## Finding the strain along [0001] under uniaxial stress that gives Ga2O3 (R-3) the wanted uniaxial stress

Using GFN1-xTB in tblite, I search for the strain along [0001] under uniaxial stress at which the uniaxial stress of Ga2O3 (R-3) equals 1.834 GPa, within 0.400 GPa. The settings at which I am able to carry out runs are -2.4, -1.2, +1.2 and +2.4 %.

I start with a run at +2.4 % and obtain 3.441 GPa. My result is too high at this point. Since more stretching needs more tensile stress, the next setting should be +1.2 %. It gives 1.736 GPa. That is close enough to the target of 1.834 GPa, and I stop after two runs. To hit 1.834 GPa exactly, interpolation between the runs points to about +1.27 %.